Candidates from crystals that contain nitrogen with a prescribed shear modulus

The aim of this search is to identify, among 10 crystals that contain nitrogen, one whose shear modulus equals 16.05 GPa to within 4.00 GPa. Each candidate was calculated individually with the unnamed code at the r2SCAN+D3(BJ) level. Each candidate's formation energy is already known from earlier calculations, and the values are tabulated as follows.

```json
[
  {"candidate": "Ca6GaN5", "structure": "P6_3/mcm", "formation energy (eV/atom)": -1.039},
  {"candidate": "Sc3GaIn2N6", "structure": "R3", "formation energy (eV/atom)": -1.121},
  {"candidate": "YScGaN3", "structure": "P3m1", "formation energy (eV/atom)": -1.429},
  {"candidate": "Sc4CN3", "structure": "Pm-3m", "formation energy (eV/atom)": -1.770},
  {"candidate": "CuH12C4Br2N20", "structure": "P4nc", "formation energy (eV/atom)": -0.036},
  {"candidate": "PNF2", "structure": "Cmc2_1", "formation energy (eV/atom)": -1.948},
  {"candidate": "Ba6GaN5", "structure": "P6_3/mcm", "formation energy (eV/atom)": -0.672},
  {"candidate": "Au2C2SN2O", "structure": "Pm", "formation energy (eV/atom)": 0.100},
  {"candidate": "HgH4C3NF2", "structure": "P-1", "formation energy (eV/atom)": -0.518},
  {"candidate": "YScInN3", "structure": "P3m1", "formation energy (eV/atom)": -1.403}
]
```

For crystals that contain nitrogen, earlier calculations indicate that the shear modulus is mostly lower where the formation energy is higher. This relation informed the order in which candidates were examined. The first candidate is YScGaN3, for which the shear modulus comes out at 87.79 GPa. Being above the target, this result points to a higher formation energy. Ba6GaN5, with -0.672 eV/atom, was therefore calculated next and gives 14.25 GPa. Its value matches the target of 16.05 GPa within the tolerance, so this is the crystal being looked for.